### Tuning the volume per atom of MgGeN2 (R3m) by pressure

The aim is to find the pressure at which the volume per atom of MgGeN2 (R3m) reaches 11.9 Å³, within 0.1 Å³. Calculations with PBE in VASP answer this. Calculations could be carried out at 0, 5, 10 and 15 GPa and at no other settings.

Run one is at 0 GPa, with a result of 12.3 Å³. The result so far is too high. It is known that pressure lowers the volume per atom. The next run therefore uses 10 GPa. It gives 11.5 Å³. A straight line through the last two runs reaches the target at about 5.0 GPa. The nearest available setting is 5 GPa. It gives 11.9 Å³. The tolerance is met, and the search stops after three runs.